### Biaxial strain in the (001) plane needed for a chosen minimum direct gap in SiGe2Sn (I-42d)

Which biaxial strain in the (001) plane brings the minimum direct gap of SiGe2Sn (I-42d) to 0.733 eV? We accept results within 0.030 eV. Each run is done with SIESTA at the PBE level. All calculations start from structures relaxed with PBEsol. Runs are only possible at -3, -1.5, 0 and +1.5 %.

At +1.5 %, the first calculation gives 0.249 eV. The opening run used one end of the settings. Its value is below what we want. Only the settings on one side can help now. With -1.5 %, the result is 0.660 eV.

The last change helped but did not reach the target. We go further, to -3 %, and get 0.749 eV. At -3 %, the result of 0.749 eV is close enough to 0.733 eV. We stop here after three runs.

The runs above are summed up in the next table. Rows follow the order of the runs.

| strain (%) | minimum direct gap (eV) |
|---|---|
| 1.5 | 0.249 |
| -1.5 | 0.660 |
| -3 | 0.749 |